Looking among crystals of space group C2/m for one with a given bulk modulus

Here 10 crystals of space group C2/m are screened for a bulk modulus of 144.38 GPa, with a tolerance of 5.00 GPa, by calculating one candidate after the other with PET-OMat-S in UPET 0.3.1. From earlier calculations, the volume per atom of each candidate is already known:

<table>
<tr><th>candidate</th><th>volume per atom (Å³)</th></tr>
<tr><td>Ni2AgAu</td><td>14.386</td></tr>
<tr><td>ZrTiSn2S8</td><td>23.353</td></tr>
<tr><td>NbAs2</td><td>18.588</td></tr>
<tr><td>SnPb5Se3S3</td><td>28.161</td></tr>
<tr><td>Sr2MnTeO6</td><td>13.528</td></tr>
<tr><td>AuPd3Sn4</td><td>21.376</td></tr>
<tr><td>Fe6Ru</td><td>11.997</td></tr>
<tr><td>TaNb4C5</td><td>11.392</td></tr>
<tr><td>Au2As2P</td><td>22.121</td></tr>
<tr><td>Al5CoNi2Rh2</td><td>12.648</td></tr>
</table>

Since earlier results for crystals of space group C2/m show that a larger volume per atom mostly comes with a lower bulk modulus, that relation is used to decide which candidate to try.

Al5CoNi2Rh2 was calculated first and gives a bulk modulus of 169.97 GPa.

Being too high, this calls for a candidate with a volume per atom that is larger. Ni2AgAu, at 14.386 Å³, gives 144.67 GPa.

That matches the target of 144.38 GPa, and the search ends after two runs.